### Picking one of the crystals that contain lead by its band gap

Here we search 9 crystals that contain lead for a band gap of 0.714 eV. The tolerance is 0.100 eV. We calculate one candidate after the other with rSCAN in VASP. Here is the mean nearest-neighbour distance of each candidate, as found in earlier calculations.

| candidate | structure | mean nearest-neighbour distance (Å) |
|---|---|---|
| MgPbP2 | I-42d | 2.5601 |
| Pb2SeS | C2/m | 3.0056 |
| Sc2SnPbO6 | R-3 | 2.0940 |
| CaTi2PbO6 | P4/mmm | 2.0937 |
| NbSnPb2O6 | P4mm | 2.0982 |
| PbSe | CsCl type | 3.2497 |
| Sn4PbTe5 | I4/mmm | 3.1769 |
| La2Au2GePb | P3m1 | 2.9186 |
| HfTiPb2O6 | P4mm | 2.0396 |

Earlier results give us a rule of thumb for crystals that contain lead. When the mean nearest-neighbour distance is larger, the band gap is mostly smaller. This guides which candidate we try.

Our first calculation is for La2Au2GePb. It gives 0.000 eV. Too low. The next candidate should have a smaller mean nearest-neighbour distance. We choose MgPbP2, whose mean nearest-neighbour distance is 2.5601 Å, and get 0.738 eV. This is the crystal we were looking for.